The task is to find, among 11 crystals of space group Amm2, one with a volume per atom of 13.2 Å³, to within 0.5 Å³. Each candidate needs its own r2SCAN calculation in VASP 6.6.1. The table below lists the mean atomic mass of every candidate, which is already known.

| candidate | mean atomic mass (u) |
|---|---|
| Al2In4B2Sb3As5 | 79.7 |
| CsGeIBr2 | 98.4 |
| BaCaNb2O6 | 45.9 |
| MnFeNi9Pt | 69.5 |
| Mg6AuSb | 58.1 |
| Ba2HfTiO6 | 59.7 |
| Zn2Cd2TeSeS2 | 78.3 |
| AlGaIn6P8 | 64.6 |
| Nb2Ru3MoSi3 | 74.4 |
| Cd4SeS3 | 78.1 |
| Ag3Sn4 | 114.1 |

For crystals of space group Amm2, previous calculations show that mean atomic mass and volume per atom mostly rise together. A higher mean atomic mass thus points to a larger volume per atom, and we choose accordingly.

You start with Al2In4B2Sb3As5, which gives 25.0 Å³. Since the value exceeds the target, BaCaNb2O6 comes next, with a lower mean atomic mass of 45.9 u. It gives 13.3 Å³. That matches the target of 13.2 Å³, and the search ends after two runs.